Which of 13 crystals of four elements had an effective electron mass of 0.334 mₑ, to within 0.040 mₑ, was determined by calculating one candidate at a time with TASK in VASP. Structural relaxation had been carried out earlier with a different method, r2SCAN.

The minimum direct gap of each candidate was known from earlier calculations and is listed in the table below.

```
candidate	structure	minimum direct gap (eV)
ZrSnPb2O6	P4/mmm	3.894
Al5Ga3Sb4As4	Cm	0.729
GaBAsP	Pmm2	0.926
ZnCdHgS3	Imm2	1.848
BaTiAl2O6	P4/mmm	1.125
AlGa3Sb2As2	Cmm2	1.001
K2TaNbO6	Cm	3.293
BaZrAl2O6	P4/mmm	3.033
AlGa4In3As8	Pm	0.839
BaHfAl2O6	P4/mmm	3.635
Al5As2PN2	R3m	0.386
ScZnCuSe3	Cm	1.702
Cu4SiGeS6	P1	1.111
```

Among crystals of four elements, a larger minimum direct gap had mostly gone with a larger effective electron mass in earlier results, and the candidates were chosen accordingly.

The first candidate was BaTiAl2O6, with an effective electron mass of 1.259 mₑ. The result exceeded the target, and Al5As2PN2, whose minimum direct gap was 0.386 eV, was chosen for its smaller minimum direct gap. It gave 0.229 mₑ. A linear estimate through the last two results suggested a minimum direct gap near 0.461 eV. The nearest remaining candidate, Al5Ga3Sb4As4 at 0.729 eV, yielded 0.218 mₑ. The result for Al5Ga3Sb4As4 moved away from the target, against the rule of thumb, so the minimum direct gap was not all that counted. The search went on. A result that low called for a larger minimum direct gap. The next candidate, Cu4SiGeS6, with a minimum direct gap of 1.111 eV, gave 0.360 mₑ. This crystal met the tolerance, and the search stopped after four runs.